### Choosing pressure to set the band gap of Ta2VSbO10 (Pm)

The aim is to find the pressure at which Ta2VSbO10 (Pm) has a band gap of 0.89 eV, to within 0.01 eV. I use PBE in CP2K. Structures had been relaxed with LDA prior to these runs. Runs are available at 0, 5, 10 and 20 GPa and at no other settings.

I start at 0 GPa and obtain 0.82 eV. My first run used the setting at one end of the range, and its result came out too low. That leaves only settings on one side, so I ran 10 GPa next, which gives 0.91 eV. With the target between the values at 0 GPa and 10 GPa, I choose 5 GPa next. The result is 0.86 eV. Outcome: no suitable setting. 5 GPa and 10 GPa are neighbouring settings whose results enclose 0.89 eV, but each misses the tolerance. Best of the two is 10 GPa (0.91 eV). By linear interpolation the target would be met at about 8.0 GPa.